I search 16 films with (11-20) faces that contain tellurium for an ionisation energy of 3.485 eV, within 0.050 eV, calculating each candidate in turn with LDA in GPAW.

The table gives the band gap of each candidate, taken from earlier calculations.

```json
[
  {"candidate": "Zn5Be15Te2S18(11-20)", "crystal structure": "–", "film": "9 Å, Te at the surface", "band gap (eV)": 2.2},
  {"candidate": "CdHgTeS(11-20)", "crystal structure": "P3m1", "film": "6.5 Å", "band gap (eV)": 1.4},
  {"candidate": "SnPbTe2(11-20)", "crystal structure": "R-3m", "film": "4.5 Å", "band gap (eV)": 0.7},
  {"candidate": "TlBiTeSe(11-20)", "crystal structure": "R3m", "film": "4.3 Å", "band gap (eV)": 1.1},
  {"candidate": "Y2Ni2SiTe(11-20)", "crystal structure": "R3m", "film": "8.6 Å", "band gap (eV)": 0.2},
  {"candidate": "Zn2TeSe(11-20)", "crystal structure": "P3m1", "film": "6.1 Å", "band gap (eV)": 2.1},
  {"candidate": "Pb3TeSeS(11-20)", "crystal structure": "P3m1", "film": "4.3 Å", "band gap (eV)": 1.4},
  {"candidate": "ZnHgTeSe(11-20)", "crystal structure": "R3m", "film": "6.4 Å", "band gap (eV)": 1.2},
  {"candidate": "Zn2CdTe3(11-20)", "crystal structure": "P3m1", "film": "4.3 Å", "band gap (eV)": 2.2},
  {"candidate": "Cd2TeSe(11-20)", "crystal structure": "P3m1", "film": "4.4 Å", "band gap (eV)": 2.1},
  {"candidate": "CdHgTeSe(11-20)", "crystal structure": "P3m1", "film": "8.8 Å", "band gap (eV)": 1.0},
  {"candidate": "Ge2SnTe2Se(11-20)", "crystal structure": "P3m1", "film": "8.3 Å", "band gap (eV)": 0.5},
  {"candidate": "GaAuTe2(11-20)", "crystal structure": "P3m1", "film": "4.4 Å", "band gap (eV)": 1.4},
  {"candidate": "Hg2TeSe(11-20)", "crystal structure": "P3m1", "film": "8.8 Å", "band gap (eV)": 0.8},
  {"candidate": "GaInTe2(11-20)", "crystal structure": "R-3m", "film": "4.2 Å", "band gap (eV)": 0.4},
  {"candidate": "MnCdTe2(11-20)", "crystal structure": "P-3m1", "film": "4.1 Å", "band gap (eV)": 0.2}
]
```

For films with (11-20) faces that contain tellurium, earlier results link a larger band gap to a higher ionisation energy in most cases. I pick candidates with this in mind. I start with Hg2TeSe(11-20), which gives 5.364 eV. The result is above the target. Next is Y2Ni2SiTe(11-20), with a smaller band gap of 0.2 eV, which gives 3.484 eV. This crystal meets the target, and I end the search.